At which strain along [001] under uniaxial stress does the effective hole mass of SiGeO4 (P2_1/c) reach 1.488 mₑ, within 0.001 mₑ? Calculations with GLLB-SC in GPAW are used to find out. Structure relaxation was done separately, with PBE, ahead of the calculations reported here. Runs can be done only at -1, 0, +1 and +2 %, and at no other settings.

We start at +1 %, which gives 1.490 mₑ. That is above the target, and a single run does not show which way to move, so a second run is made at +2 %. It gives 1.608 mₑ.

That step went the wrong way. At 0 %, on the other side, the result is 1.488 mₑ. That falls within tolerance, which finishes the search in three runs.